A target ionisation energy among films with (001) faces

Among 12 films with (001) faces, we search for one with an ionisation energy of 5.083 eV within 0.100 eV. Candidates are computed one by one using LDA in VASP 6.6.1.

For each candidate, the mean nearest-neighbour distance from earlier calculations is shown below.

\begin{tabular}{lrrr}
\hline
candidate & crystal structure & film & mean nearest-neighbour distance (Å) \\
\hline
AgTcO4(001) & I4\_1/a & 8.3 Å & 1.826 \\
ScTaO4(001) & P2/c & 5.1 Å & 1.890 \\
SiO2(001) & P4\_32\_12 & 5.2 Å & 1.566 \\
Sn2Pb3S5(001) & – & 15 Å, Sn at the surface & 2.748 \\
HfO2(001) & rutile & 6.4 Å & 1.930 \\
PdAs2(001) & Pa-3 & 6.0 Å & 2.388 \\
BaSrSnO4(001) & – & 13 Å, Sr at the surface & 2.212 \\
ZnSnO3(001) & C2/m & 11.6 Å & 1.929 \\
TiO2(001) & P4\_2/mnm & 5.8 Å & 1.786 \\
Mg4ZnO5(001) & Immm & 22.1 Å & 2.054 \\
MgSiO3(001) & Pnma & 4.7 Å & 1.762 \\
RuP4(001) & P-1 & 11.6 Å & 2.207 \\
\hline
\end{tabular}

For films with (001) faces, earlier results show that a larger mean nearest-neighbour distance mostly goes with a lower ionisation energy. This trend guides the choice of the next candidate.

The calculation for ScTaO4(001) comes first and returns 7.110 eV. A larger mean nearest-neighbour distance is needed, and BaSrSnO4(001) (2.212 Å) is calculated next, returning 4.922 eV. Following a straight line through the last two results points to a mean nearest-neighbour distance of roughly 2.188 Å. The nearest candidate, RuP4(001) with 2.207 Å, gives 5.178 eV. Matching the target of 5.083 eV, this crystal is the one sought, found after three runs.